Finding the biaxial strain in the (001) plane that gives TlPt5Si (P4/mmm) the wanted volume per atom

For TlPt5Si (P4/mmm), the volume per atom should come to 16.119 Å³, within 0.020 Å³, and the task is to find the biaxial strain in the (001) plane that does this. Calculations are made with PBEsol in GPAW. For reference, the settings that can be run are 0, +0.75, +1.5 and +2.25 %. Values in between cannot be computed directly.

The first run, at +1.5 %, gives 16.226 Å³. So far the result is too high. It is known that stretching a crystal usually gives it more volume. That points to 0 % as the next setting, and it gives 16.011 Å³. A straight line through the last two runs reaches the target at about +0.75 %. The nearest available setting is +0.75 %, which gives 16.119 Å³. This meets the target of 16.119 Å³ within the tolerance, which ends the search.